What we set out to find was the biaxial strain in the (001) plane that brought the band gap of AlPbH2O2F3 (P-1) to 4.409 eV within 0.007 eV, using PBE calculations in Quantum ESPRESSO. Only the settings -2.4, -1.2, 0, +1.2 and +2.4 % are admissible for the calculations.

The first run, at -1.2 %, gave 4.453 eV. The value was above the target, but a single point did not show the direction, so we tried -2.4 % next and got 4.409 eV. That landed within the tolerance, which ended the search.